**Locating the biaxial strain in the (010) plane that yields a desired volume per atom for In2Ir (Fddd)**

The aim is a volume per atom of 20.886 Å³ (tolerance 0.030 Å³) for In2Ir (Fddd), to be reached by varying the biaxial strain in the (010) plane. Calculations use PBE in VASP 6.6.1. Only the settings -1.6, -0.8, 0, +0.8 and +1.6 % are admissible for the calculations.

The first run, at 0 %, gives 20.521 Å³. The value obtained so far is too low. It is known that stretching a crystal usually gives it more volume, so the search moves to +0.8 % and obtains 20.697 Å³. The last two results, joined by a straight line, meet the target at roughly +1.66 %. At +1.6 %, the nearest setting, the calculation yields 20.875 Å³. This value falls inside the tolerance, which concludes the search.